At which strain along [0001] under uniaxial stress does the band gap of Te (P3_121) come to 0.50 eV, within 0.01 eV? The question was answered with r2SCAN calculations carried out in the unnamed code. Runs are available at -1, -0.5, 0, +0.5 and +1 % and at no other settings, which means the setting in question can only be one of these.

At 0 %, the first value obtained is 0.55 eV.

Since the value is too high and one run cannot indicate the direction, a second calculation is carried out at +1 %, with a result of 0.46 eV.

A straight line through the last two runs reaches the target at about +0.56 %, so the nearest available setting, +0.5 %, is taken next and gives 0.50 eV.

That is close enough to 0.50 eV to fall within the tolerance, and no further runs were needed.